### ZrHf3O8 (P-4m2): the biaxial strain in the (100) plane needed for a target in-plane stress

The aim is the biaxial strain in the (100) plane at which the in-plane stress of ZrHf3O8 (P-4m2) comes to -7.1 GPa, within 0.6 GPa. The runs use PET-MAD-S 1.6 in UPET. Calculations are available only at -2, -1, +1 and +2 %.

The first run, at -1 %, gives -3.2 GPa.

So far the result is too high. Because more stretching needs more tensile stress, the search moves to -2 %. The result there is -6.8 GPa. That result meets the target of -7.1 GPa within the tolerance. The search stops after two runs.